The target is an electron affinity of 4.2 eV for HgTe (wurtzite), within 0.1 eV. The setting to vary is the thickness of a film with (10-10) faces. Each run uses PBEsol in GPAW. We can run the calculation at 4, 8, 12 and 16 Å only.

Start at 12 Å. The result is 4.5 eV. The result is too high. To find which way to go, the next run is at 16 Å. It gives 4.6 eV. The value moved away from the target. We turn around and run at 8 Å. It gives 4.2 eV. This is within the tolerance of the target value. We stop here after three runs.